r2SCAN calculations with the unnamed plane-wave code locate the biaxial strain in the (010) plane giving Ba2LaNbO6 (C2/m) a mean nearest-neighbour distance of 2.1596 Å (tolerance 0.0020 Å). Calculations are available only at -2.4, -1.6, -0.8 and 0 %.

At 0 %, the result is 2.1810 Å. Because stretching a crystal usually moves its atoms apart, a value that is too high points to −0.8 %. It gives 2.1707 Å. Linear estimation puts the target at about −1.66 %. The nearest setting available is −1.6 %, giving 2.1597 Å. This is within tolerance of the target, and no further runs are needed.